Solving for biaxial strain in the (0001) plane at a prescribed strain normal to the plane of GaAlN2 (R3m)

The biaxial strain in the (0001) plane is sought at which the strain normal to the plane of GaAlN2 (R3m) comes to 0.3 %, within 0.1 %. The strain normal to the plane is calculated with PBEsol in Quantum ESPRESSO 7.5. Runs can be made only at -1.6, -0.8, +0.8 and +1.6 %.

First result, at +0.8 %, is -0.3 %. It is known that a crystal that is stretched in a plane usually gets thinner across it. With the value too low, the search moves to -1.6 %, which gives 0.7 %. The last two runs, joined by a straight line, put the target near -0.64 %. Run at -0.8 %, the closest available: 0.3 %. This is within the tolerance, and the search ends.